We look for the biaxial strain in the (001) plane at which Ga2InAs3 (I-4m2) has a volume per atom of 24.73 Å³, within 0.03 Å³, and run GFN1-xTB calculations in tblite 0.8.0 to find it. The workflow accepts only -1.6, -0.8, 0, +0.8 and +1.6 % as settings, so the answer has to come from this list.

We start at 0 % and get 24.52 Å³. So far the result is too low. We know that stretching a crystal usually gives it more volume, so the next run uses +1.6 % and gives 24.82 Å³. Fitting a straight line to the last two runs puts the target near +1.12 %. We take +0.8 %, the closest setting, which yields 24.68 Å³. Our runs at +0.8 % and +1.6 % enclose 24.73 Å³, but both miss it by more than the tolerance, and no setting lies between them. We therefore report +0.8 % as the closest, with 24.68 Å³. A linear estimate places 24.73 Å³ at about +1.09 %.